Sought: which of 9 crystals that contain zinc has a lattice thermal conductivity at 300 K of 16.6 W/(m K), within 0.8 W/(m K). The lattice thermal conductivity at 300 K is calculated with PET-OMAD-S in UPET 0.3.1, one candidate at a time.

Known in advance for all candidates is the mean atomic mass, given in the following table.

| candidate | structure | mean atomic mass (u) |
|---|---|---|
| ZnCd2S3 | Imm2 | 64.40 |
| Ba2ZnMoO6 | Fm-3m | 53.20 |
| ZnGa2O4 | spinel | 38.40 |
| ZnBeS2 | P-4m2 | 34.63 |
| Mg2ZnCd2Te5 | R3m | 97.68 |
| ZnIn2O4 | spinel | 51.29 |
| ZnAl2O4 | spinel | 26.19 |
| Zn3CdS4 | P-43m | 54.60 |
| MgZnS2 | I-42d | 38.45 |

Previous results for crystals that contain zinc indicate that a higher mean atomic mass mostly comes with a lower lattice thermal conductivity at 300 K. Candidates were chosen with this in mind. First candidate: Ba2ZnMoO6. Result: 3.4 W/(m K). The value lies below the target. A lower mean atomic mass is therefore sought, and ZnAl2O4, at 26.19 u, gives 24.8 W/(m K). From a straight line through the two latest results, a mean atomic mass of about 36.54 u is expected to meet the target. ZnGa2O4, with 38.40 u, is nearest among the remaining ones. Result: 20.6 W/(m K). The last two results, joined by a straight line, point to a mean atomic mass of about 50.03 u. Nearest among those left is ZnIn2O4 (51.29 u), which gives 16.4 W/(m K). The search is complete after four runs: ZnIn2O4 gives 16.4 W/(m K).